Search over biaxial strain in the (100) plane for a prescribed density of states near the Fermi level of TiVSi4 (F222)

The aim here is to find the biaxial strain in the (100) plane for which TiVSi4 (F222) has a density of states near the Fermi level of 0.360 states/eV per atom, to within 0.004 states/eV per atom. Calculations were carried out with SIESTA at the PBE level. Runs are available at -2, -1, 0, +1 and +2 % and at no other settings.

Starting at 0 %, we obtain 0.338 states/eV per atom. This is too low, and since a single run does not indicate which direction to take, a second run was performed at -1 %. It gives 0.320 states/eV per atom.

From the last two runs, a linear estimate puts the target at approximately +1.2 %. At +1 %, the closest available setting, the value is 0.359 states/eV per atom. This lies within the tolerance, and the search ends here.

The table below lists all the calculations described above in the order in which they were carried out.

| strain (%) | DOS within 0.2 eV of the Fermi level (states/eV per atom) |
|---|---|
| 0 | 0.338 |
| -1 | 0.320 |
| 1 | 0.359 |